### Worked example: searching films with (010) faces for a target ionisation energy

Here is a search problem. Which of these 10 films with (010) faces has an ionisation energy of 5.060 eV to within 0.040 eV? We answer it with GPAW 26.7.0 at the PBEsol level, one candidate after another. Earlier calculations give the band gap for each candidate, as listed here.

| candidate | crystal structure | film | band gap (eV) |
|---|---|---|---|
| Al5InP6(010) | Cm | 5.9 Å | 0.450 |
| MgZnO2(010) | – | 11 Å, Mg at the surface | 1.730 |
| Sc2Sb2Te5Se(010) | Cm | 4.0 Å | 0.923 |
| Al5InAs3P3(010) | Cm | 17.9 Å | 0.854 |
| Al6SbAsP4(010) | Cm | 17.9 Å | 0.514 |
| AlB2N3(010) | Cc | 8.0 Å | 2.436 |
| PbTe(010) | NiAs type | 15.5 Å | 0.206 |
| AlAgSeS(010) | Cc | 8.2 Å | 1.793 |
| Ge3Sn3Te3SeS2(010) | Cm | 6.2 Å | 0.449 |
| ZnBeTeS(010) | Cm | 9.7 Å | 1.964 |

To choose the next candidate, we use a trend from earlier results for films with (010) faces: where the band gap is larger, the ionisation energy is mostly higher too.

We start with Ge3Sn3Te3SeS2(010), which gives 4.531 eV. Being below the target, the result points to a larger band gap. For MgZnO2(010) (band gap 1.730 eV), the calculation gave 5.214 eV. Since the result exceeds the target, the next candidate has a smaller band gap. This is Sc2Sb2Te5Se(010) (0.923 eV), which gives 5.036 eV. This crystal meets the target, and we have found it after three runs.